## Adjusting the strain along [010] under uniaxial stress to set the mean nearest-neighbour distance of KLiTa2O6 (Pmm2)

The search concerned KLiTa2O6 (Pmm2): at which strain along [010] under uniaxial stress would its mean nearest-neighbour distance be 2.0354 Å, within 0.0010 Å? It was carried out with PBE in VASP 6.6.1. No settings other than -1.6, -0.8, 0, +0.8 and +1.6 % could be used for the runs.

At 0 %, the first calculation yielded 2.0329 Å.

Because stretching a crystal usually moves its atoms apart, and the value up to this point was too low, +1.6 % was taken as the next setting. It yielded 2.0428 Å.

With the target between the values at 0 % and +1.6 %, the search continued at +0.8 %, in between, where it gave 2.0377 Å.

Although the target of 2.0354 Å lay between the results of the adjacent settings 0 % and +0.8 %, neither result fell within the tolerance. +0.8 % came closest, giving 2.0377 Å. Interpolating linearly between the two results, the target would have been reached at about +0.42 %.

For reference, every run of this search is collected below in chronological order.

```
strain (%)  mean nearest-neighbour distance (Å)
0                                        2.0329
1.6                                      2.0428
0.8                                      2.0377
```